## Finding a target lattice parameter a among crystals of space group Fm-3m that contain oxygen

The question was which of 10 crystals of space group Fm-3m that contain oxygen had a lattice parameter a of 8.147 Å, within 0.020 Å. We calculated the lattice parameter a one candidate at a time, with PBE in Quantum ESPRESSO 7.5.

For each candidate, the mean atomic mass was known in advance. The table gives it.

| candidate | mean atomic mass (u) |
|---|---|
| NaSr2ClO6 | 32.97 |
| Ca2LiReO6 | 36.93 |
| LuYAl2O6 | 41.38 |
| Ba2ZnOsO6 | 62.63 |
| ZrTiSn2O6 | 47.25 |
| ZrTiGe2O6 | 38.03 |
| Sr2TiPbO6 | 52.63 |
| Sr2HfPbO6 | 65.69 |
| Mg2HfTiO6 | 37.10 |
| NaPb2IO6 | 66.03 |

Among crystals of space group Fm-3m that contain oxygen, a higher mean atomic mass had mostly gone with a larger lattice parameter a in earlier results. We used this to choose. Mg2HfTiO6 was calculated first. The lattice parameter a was 7.917 Å. This was too low. We picked ZrTiSn2O6, with a higher mean atomic mass of 47.25 u. The result was 8.111 Å. Fitting a straight line to the last two results gave a mean atomic mass of about 49.13 u. The next run was on Sr2TiPbO6, with 52.63 u. The value was 8.206 Å. The search ended without a match. The results so far and the search rule put the wanted mean atomic mass between 47.25 u and 52.63 u. No untried candidate lay in that range. The closest result was that of ZrTiSn2O6, at 8.111 Å.